# Selecting from crystals that contain rubidium by band gap

Which of 14 crystals that contain rubidium has a band gap of 6.462 eV, within 0.200 eV? We calculate the band gap with optB86b-vdW in VASP, one candidate at a time. The geometries rest on r2SCAN, with which we relax each crystal before the calculations reported here.

For every candidate the mean atomic mass is already known. The table gives it.

| candidate | structure | mean atomic mass (u) |
|---|---|---|
| RbK2BiBr6 | Fm-3m | 85.2 |
| Rb2NaScF6 | Fm-3m | 35.3 |
| RbK2BiI6 | Fm-3m | 113.4 |
| CsRbPb2Br6 | Pmn2_1 | 111.2 |
| RbHO | Cmcm | 34.2 |
| CsRbK2Nb4O12 | I4/mmm | 43.0 |
| RbHgBr3 | cubic perovskite | 105.2 |
| Rb2GeF6 | Fm-3m | 39.7 |
| Rb2KScF6 | I4/m | 36.9 |
| CsRb2ScF6 | I4/m | 46.3 |
| RbPbBr3 | Pnma | 106.5 |
| RbKNb2O6 | P4/mmm | 40.6 |
| Rb2SiF6 | Fm-3m | 34.8 |
| Rb2PdF6 | Fm-3m | 43.5 |

The choice of the next candidate follows a trend seen in earlier results for crystals that contain rubidium: a higher mean atomic mass mostly comes with a smaller band gap.

We take CsRb2ScF6 first and obtain a band gap of 6.046 eV.

This result is too low, so we turn to a crystal with a lower mean atomic mass: Rb2GeF6, whose mean atomic mass is 39.7 u. It gives 6.336 eV.

This is the crystal the search looks for, and the search ends after two runs.